**Finding a suitable minimum optical phonon frequency among crystals of space group P31m**

Which of 10 crystals of space group P31m has a minimum optical phonon frequency of 35 cm⁻¹, within 5 cm⁻¹? The minimum optical phonon frequency was calculated for one candidate at a time with PET-OMAD-S in UPET. The following table gives the previously known mean atomic mass for every candidate.

```
candidate    mean atomic mass (u)
NbV5C3                         43
Ca6P3Br2Cl                     44
Al5InN6                        28
AlGa2In3As6                    80
PdSiGe                         69
AlGa2In3N6                     50
Ca6Bi3Br2Cl                    89
Ga6PN5                         43
AlGa2In3P6                     58
Be5CdTe6                       77
```

The selection is guided by earlier results for crystals of space group P31m: in these, a higher mean atomic mass mostly goes with a lower minimum optical phonon frequency. The search begins with Be5CdTe6, which gives 51 cm⁻¹. The value lies above the target. AlGa2In3As6, whose mean atomic mass is higher at 80 u, is therefore calculated next and gives 46 cm⁻¹. The next candidate is Ca6Bi3Br2Cl, selected for its higher mean atomic mass of 89 u, since the previous value was too high. Its result is 35 cm⁻¹. Since the value is within the tolerance, this crystal is identified as the one sought, and no further candidates need to be examined.